# Screening crystals that contain aluminium for a target volume per atom

This search targets a volume per atom of 28.193 Å³, within 0.700 Å³, among 10 crystals that contain aluminium. Each candidate is calculated separately with SevenNet-l3i5 in SevenNet 0.13.0.

Known values of mean atomic mass for the candidates are as follows.

| candidate | structure | mean atomic mass (u) |
|---|---|---|
| SrLiAl | P6_3/mmc | 40.5 |
| AlIn5As4N2 | Pmm2 | 77.4 |
| AlB5N6 | P3m1 | 13.8 |
| Al3InAs3P | Amm2 | 56.4 |
| AlIn3As4 | P-43m | 83.9 |
| Al2AgAuO4 | P-6m2 | 52.9 |
| Al2In2As3P | Fmm2 | 67.4 |
| NbAl5CuW | P4/mmm | 59.4 |
| AlIrO4 | I4_1md | 47.2 |
| Al2GaInO6 | R3 | 33.5 |

Prior data on crystals that contain aluminium link a higher mean atomic mass with a larger volume per atom in most cases. This relation directs the search.

The search begins with AlIn5As4N2. Its calculated volume per atom is 22.394 Å³. The value is too low. Next comes AlIn3As4, with a higher mean atomic mass of 83.9 u, giving 28.040 Å³. After two runs, this crystal is identified as the one sought.